Ba2MgI2Cl4 (I4/mmm): solving for the pressure that yields a given effective hole mass

At what pressure does Ba2MgI2Cl4 (I4/mmm) reach an effective hole mass of 1.160 mₑ, to within 0.008 mₑ? To find out, we run PBEsol calculations in GPAW at several settings. You can choose from 0, 0.5, 1, 1.5 and 2 GPa. Other settings cannot be run.

Running at 0 GPa first, we obtain 1.274 mₑ. With the first run at the end of the range already too high, every remaining candidate lies on one side. The workflow picks 0.5 GPa and obtains 1.225 mₑ. A linear estimate from the last two runs suggests 1.16 GPa. The nearest setting on offer is 1 GPa, and it gives 1.183 mₑ. A straight line through the last two runs reaches the target at about 1.27 GPa. The nearest available setting is 1.5 GPa, which gives 1.145 mₑ. Between 1 GPa and 1.5 GPa, two adjacent settings, the result crosses 1.160 mₑ, but neither lands within the tolerance. The nearest result is 1.145 mₑ, from 1.5 GPa. Interpolating linearly between them gives an estimate of about 1.30 GPa.